A search was made for the biaxial strain in the (010) plane at which the density of Ag3Sb (Pmmn) equals 9.400 g/cm³ to within 0.010 g/cm³, using PET-MAD-S 1.6 as implemented in UPET 0.3.1. Calculations are available only at 0, +1, +2 and +3 %, so the search is confined to these settings.

The first calculation, at 0 %, gives 9.579 g/cm³. Because stretching a crystal usually lowers its density, a result that is too high points to the side of the range where +1 % lies, and the run at that setting gave 9.493 g/cm³. A straight line through the last two results reaches the target at about +2.1 %. The nearest available setting is +2 %, which gives 9.398 g/cm³. That result falls within the tolerance, which brought the search to an end.